Tuning the volume per atom of Ga2O3 (C2/m) by biaxial strain in the (001) plane

The aim of this search is to find the biaxial strain in the (001) plane at which the volume per atom of Ga2O3 (C2/m) reaches 10.789 Å³, within 0.040 Å³. Each setting is checked by a calculation with MACE-MPA-0+D3(BJ) in MACE 0.3.16. Runs are possible only at the following settings: -1.2, 0, +1.2 and +2.4 %.

The initial run is made at 0 % and returns 10.721 Å³.

The latest result is too low. The next setting is taken from the side indicated by the fact that stretching a crystal usually gives it more volume, so the search proceeds to +2.4 %, where the value is 11.097 Å³.

Since the results at 0 % and +2.4 % bracket the target, the workflow continues at +1.2 %, which lies between them, and obtains 10.905 Å³.

Because the results for the neighbouring settings 0 % and +1.2 % bracket the target of 10.789 Å³ without either lying within the tolerance, no setting is selected. The nearer one is 0 %, which gives 10.721 Å³. A straight line through both results meets the target at approximately +0.4 %.